Among 11 crystals of space group I-42d, I looked for one with a density of 4.714 g/cm³, within 0.090 g/cm³. I calculated the density with MACE-MPA-0 in MACE 0.3.16, one candidate at a time.

Here are the candidates with their mean atomic mass, which I had before the search.

```json
[
  {"candidate": "Al2CS", "mean atomic mass (u)": 24.5},
  {"candidate": "BeSnP2", "mean atomic mass (u)": 47.4},
  {"candidate": "AlCuTe2", "mean atomic mass (u)": 86.4},
  {"candidate": "RbPH2O4", "mean atomic mass (u)": 22.8},
  {"candidate": "AlCuSe2", "mean atomic mass (u)": 62.1},
  {"candidate": "SiSn3", "mean atomic mass (u)": 96.1},
  {"candidate": "Y2AsPO8", "mean atomic mass (u)": 34.3},
  {"candidate": "ZnBeO2", "mean atomic mass (u)": 26.6},
  {"candidate": "LiAlSe2", "mean atomic mass (u)": 48.0},
  {"candidate": "GeS2", "mean atomic mass (u)": 45.6},
  {"candidate": "LiGaS2", "mean atomic mass (u)": 35.2}
]
```

I chose candidates using a trend from earlier results for crystals of space group I-42d. Within this group, a higher mean atomic mass is mostly accompanied by a higher density.

The first candidate was LiGaS2. Its density came out as 2.839 g/cm³.

Too low. I picked AlCuSe2 next, with a higher mean atomic mass of 62.1 u, and obtained 4.630 g/cm³.

With this result within the tolerance, the search is over after two runs, and this is the crystal I was after.